The search covers 10 crystals that contain tungsten and seeks a formation energy of -0.35 eV/atom, within 0.02 eV/atom, using PET-OMat-S+D3(BJ) in UPET for one candidate after another. Each candidate already has a calculated volume per atom from earlier work, listed here:

```
candidate    structure  volume per atom (Å³)
W2Te3Se          P-3m1                23.266
WS2                R3m                17.625
WSeS             P-3m1                18.773
W2MoTe3Se3          Cm                21.987
WMoSe3S         Pmn2_1                19.264
W2TeSe3         P2_1/m                21.301
WTeSe            P-3m1                22.154
W3MoTeSe4S3         Pm                19.558
W4TeSe4S3         P3m1                19.581
WMoSe2S2          P3m1                18.618
```

In earlier results for crystals that contain tungsten, the formation energy is mostly higher when the volume per atom is larger. The candidates are chosen with this in mind.

The search starts with W3MoTeSe4S3, whose formation energy comes out at -0.67 eV/atom. The value is too low, so W2MoTe3Se3, with a larger volume per atom of 21.987 Å³, comes next and gives -0.35 eV/atom. The search ends here, after two runs, with this crystal as the answer.